### Volume per atom among crystals of space group Cmcm

Among 12 crystals of space group Cmcm, one is sought whose volume per atom equals 14.16 Å³, to within 0.30 Å³. Candidates are calculated one after another with PBE+U, using VASP 6.6.1.

The table below gives the mean atomic mass, known in advance, for every candidate.

| candidate | mean atomic mass (u) |
|---|---|
| BaGdAuSe3 | 121.4 |
| Gd3WSiB6 | 68.0 |
| LiVGeO4 | 27.8 |
| La3VO7 | 52.7 |
| K3CrCuO4 | 33.0 |
| VNiCuO4 | 33.9 |
| NaVCoO4 | 28.1 |
| RbHfFeF7 | 45.3 |
| CrCo2O5 | 31.2 |
| KInCoO3 | 43.5 |
| GdFe6Ge6 | 71.4 |
| VCrO3F | 28.3 |

Among crystals of space group Cmcm, previous calculations indicate that a higher mean atomic mass generally accompanies a larger volume per atom. The search is directed accordingly.

The first calculation concerns NaVCoO4 and yields a volume per atom of 12.39 Å³. As the result is too low, VNiCuO4 is chosen next, its mean atomic mass of 33.9 u being higher. It produces 11.20 Å³. For VNiCuO4, the result moved away from the target in spite of the rule of thumb. Evidently the mean atomic mass is not all that matters, and further candidates are considered. Since the value falls short of the target, the search turns to a crystal with a higher mean atomic mass, namely La3VO7 (52.7 u). The result is 14.40 Å³. The result matches the target of 14.16 Å³, so this crystal is the one sought, found after three runs.